At which strain along [100] under uniaxial stress does the mean nearest-neighbour distance of ZrS2 (Pca2_1) reach 2.549 Å, within 0.001 Å? Calculations with GFN1-xTB in tblite 0.8.0 answer this. Calculations are available only at the following settings: -1.5, -0.75, 0, +0.75 and +1.5 %.

The first run, at +1.5 %, gives 2.534 Å. Since the first run already sat at one end of the range of settings and its value was too low, the remaining candidates all lie on one side of it. Of these, +0.75 % comes next, and it gives 2.539 Å. A straight line through the last two runs reaches the target at about -0.75 %. The nearest available setting is -0.75 %, which gives 2.545 Å. From a straight line through the two most recent results, the target lies at about -1.75 %. So the next run is at -1.5 %, the nearest available setting. It gives 2.548 Å. With this, the target of 2.549 Å is met within the tolerance, and the search is complete.